We look for a crystal with a mean nearest-neighbour distance of 2.62 Å, within 0.02 Å, among 11 crystals that contain nickel. Candidates are calculated one at a time with MACE-MPA-0, using MACE.

The known mean atomic mass of all candidates is listed below.

| candidate | structure | mean atomic mass (u) |
|---|---|---|
| Mg2Co3Ni3C2 | Pmmm | 42.55 |
| TiNi2Ag | Heusler | 68.28 |
| Cd3Ni2Pt2Sn3 | Pm | 120.09 |
| Ti2NiPtSi2 | P2_1/m | 67.61 |
| Ni7Pd | Fm-3m | 64.66 |
| ZnCdNi4O8 | F-43m | 38.61 |
| CdNiPCl | I-4m2 | 59.38 |
| Ti3AlNi4 | Im-3m | 50.67 |
| Fe4Ni | I4/m | 56.41 |
| MnGaNi2 | Heusler | 60.51 |
| CoNiW8Si2 | P422 | 137.04 |

In earlier results for crystals that contain nickel, the mean atomic mass and the mean nearest-neighbour distance mostly rise together, so that a higher mean atomic mass tends to mean a larger mean nearest-neighbour distance. The candidates are picked with this in mind.

The search begins with Ni7Pd. Its mean nearest-neighbour distance is 2.54 Å. The result is below the target. We therefore move to a crystal with a higher mean atomic mass, namely Ti2NiPtSi2 (67.61 u), which gives 2.42 Å. Contrary to the rule of thumb, Ti2NiPtSi2 moved the result further from the target. This shows that the mean atomic mass is not all that matters. We continue. Since the value is too low, the next choice is Cd3Ni2Pt2Sn3, with a higher mean atomic mass of 120.09 u. The result is 2.67 Å. Since the value is too high, the next choice is TiNi2Ag, with a lower mean atomic mass of 68.28 u. The result is 2.61 Å. The result lies within the tolerance, which makes this the crystal the search set out to find.